## Tuning the maximum zone-centre vibration frequency of GaAs (zinc blende) through the share of Ga replaced by Al

To find out at which share of Ga replaced by Al the maximum zone-centre vibration frequency of GaAs (zinc blende) equals 370.7 cm⁻¹ to within 1.0 cm⁻¹, a series of PBEsol calculations was run in VASP 6.6.1. Only the settings 0, 25, 50, 75 and 100 % were available for the runs.

A first run was made at 0 % and gave 262.6 cm⁻¹.

A value below the target was obtained in the first run, which used a setting at one end of the range. The search is therefore continued on the one remaining side, with 25 %. The result is 355.0 cm⁻¹.

The previous step went the right way without getting far enough, and so the next run at 50 %, further on, gives 367.6 cm⁻¹.

Since the last change moved the value the right way but not far enough, I went further to 100 %, where the result is 382.4 cm⁻¹.

With the target between the results for 50 % and 100 %, the setting 75 %, which lies between these two, was tried next and gives 371.3 cm⁻¹.

This meets the target of 370.7 cm⁻¹ within the tolerance, which brought the search to an end.

By interpolating between the runs, exactly 370.7 cm⁻¹ would correspond to a setting of about 70.9 %.